# Which of the films that contain cadmium has the wanted work function

Which of these 12 films that contain cadmium reaches a work function of 5.42 eV, to within 0.08 eV? Candidates were calculated one by one, PBE in Quantum ESPRESSO. Known mean nearest-neighbour distances from earlier calculations, per candidate:

```
candidate       crystal structure                    film  mean nearest-neighbour distance (Å)
CdPtPb(100)                P4/nmm                   9.5 Å                                2.769
MgCd(110)                    Pmma                   5.5 Å                                2.963
CdAg2(001)                   Immm                   9.0 Å                                2.886
YCd2(11-20)                P6/mmm                   9.9 Å                                3.034
ScCd3(0001)              P6_3/mmc                   4.9 Å                                2.991
Cd3Hg2O5(110)                   –  8 Å, Hg at the surface                                2.332
LiCdNi2P2(100)                  –  8 Å, Cd at the surface                                2.352
LiCd(111)                   Fd-3m                   7.8 Å                                2.778
LiInCdNi(110)               F-43m                   6.8 Å                                2.718
Ba3Cd2As4(010)               C2/m                   7.0 Å                                2.809
CdO(001)                rock salt                   7.2 Å                                2.378
Al5Cd(001)                   P2/m                   7.2 Å                                2.889
```

Earlier results for films that contain cadmium show that those with a larger mean nearest-neighbour distance mostly have a smaller work function. That guides the choice here.

I started with Al5Cd(001). Result: 4.04 eV. The result is too low. CdO(001), whose mean nearest-neighbour distance is 2.378 Å and so smaller, gives 5.02 eV. Below target, so the next candidate has a smaller mean nearest-neighbour distance: Cd3Hg2O5(110) at 2.332 Å. It gives 5.42 eV. This crystal meets the target within the tolerance. Total: three runs.